We search 8 crystals that contain aluminium for a band gap of 4.7 eV within 0.1 eV, running G0W0@PBEsol in VASP 6.6.1 on one candidate after another. These calculations use structures previously relaxed with PBEsol. The table below lists the known mean atomic mass of each candidate.

```
candidate           mean atomic mass (u)
ScAlN2 (P-3m1)                        25
AlCuW2O8 (P2)                         49
AlGa2SbAs2 (I-4m2)                    73
ScAlGa2O6 (Cm)                        31
AlGa2P3 (I-4m2)                       43
Al4SbAs2P (R3m)                       51
AlGaAg2O4 (P-3m1)                     47
Al3As2P (P3m1)                        44
```

For crystals that contain aluminium, earlier results link a higher mean atomic mass to a smaller band gap in most cases, and the search follows this trend. Starting with AlGa2SbAs2, we obtain 1.0 eV. Too low. The next choice is ScAlGa2O6, with a lower mean atomic mass of 31 u, and it returns 5.2 eV. To bring the value down, we pick a crystal with a higher mean atomic mass, AlGa2P3 at 43 u. It gives 2.2 eV. The search ends without a match. The results so far and the search rule put the wanted crystal at a mean atomic mass between 31 u and 43 u, but no untried candidate falls in that range. The closest result belongs to ScAlGa2O6, at 5.2 eV.